## The formation energy of crystals of space group Imm2 and a search for a target value

The question here is which of 10 crystals of space group Imm2 has a formation energy of -0.68 eV/atom, within 0.08 eV/atom. The formation energy is calculated one candidate at a time with r2SCAN in VASP 6.6.1.

Earlier calculations give the volume per atom for every candidate, as shown in the following table.

<table>
<tr><th>candidate</th><th>volume per atom (Å³)</th></tr>
<tr><td>Li2SiTe3</td><td>29.5</td></tr>
<tr><td>TiTa2CrO8</td><td>11.1</td></tr>
<tr><td>Zn4Cd3O7</td><td>13.6</td></tr>
<tr><td>Al2InP2N</td><td>18.3</td></tr>
<tr><td>Ca3ZnO4</td><td>15.2</td></tr>
<tr><td>ZnCd2SeS2</td><td>24.4</td></tr>
<tr><td>Mg2Zn3O5</td><td>11.8</td></tr>
<tr><td>Nb2VSnO8</td><td>11.7</td></tr>
<tr><td>HfSi2PbO8</td><td>10.5</td></tr>
<tr><td>TiAu7Pt</td><td>17.2</td></tr>
</table>

Previous results for crystals of space group Imm2 indicate that the formation energy is mostly higher where the volume per atom is larger. This relation guided the search. Nb2VSnO8 is calculated first, with a result of -2.59 eV/atom. The result lies below the target, so ZnCd2SeS2 is tried next, as its volume per atom is larger (24.4 Å³). It gives -0.82 eV/atom. This is too low, so the next candidate has a larger volume per atom: Li2SiTe3, with 29.5 Å³. It gives -0.63 eV/atom. This is within the tolerance of the target, so this crystal is the one that was looked for.